Which of 13 crystals that contain mercury reaches a maximum zone-centre phonon frequency without LO shift of 327 cm⁻¹, within 10 cm⁻¹? To answer this, I computed the maximum zone-centre phonon frequency without LO shift of one candidate at a time with PET-MAD-S 1.6 in UPET.

Earlier calculations provide the mean nearest-neighbour distance for each of the candidates. These values are collected in the table below.

```
candidate    structure  mean nearest-neighbour distance (Å)
BeHgS2           P-4m2                                 2.25
Mg2Cd2HgTe5        R3m                                 2.81
MgCd2HgSe4       I-42m                                 2.61
MgHgTeSe           R3m                                 2.70
CaHgCl3            R3c                                 2.78
Mg2Cd2HgSe5       P3m1                                 2.62
Ac4LiHgGe2        R-3m                                 3.36
Zn2Hg3Te4Se       Imm2                                 2.66
MgCd2HgS4         Amm2                                 2.50
MgBeHg2Te4        P3m1                                 2.68
Hg2Sn2Te3Se       C2/m                                 2.99
K2HgAs        P6_3/mmc                                 3.25
CdHg3Se4         P-43m                                 2.67
```

I chose candidates using a trend seen in earlier results for crystals that contain mercury: those with a larger mean nearest-neighbour distance mostly have a lower maximum zone-centre phonon frequency without LO shift.

1. The first candidate was Mg2Cd2HgSe5, for which I obtained a maximum zone-centre phonon frequency without LO shift of 313 cm⁻¹.
2. With the result too low, I selected MgCd2HgSe4, which has a smaller mean nearest-neighbour distance of 2.61 Å. It yielded 283 cm⁻¹.
3. The calculation for MgCd2HgSe4 departs from the rule of thumb, moving away from the target. Other factors besides the mean nearest-neighbour distance evidently play a role. I proceeded with the search. With the result too low, I selected MgCd2HgS4, which has a smaller mean nearest-neighbour distance of 2.50 Å. It yielded 328 cm⁻¹.

This crystal is therefore the one I was looking for.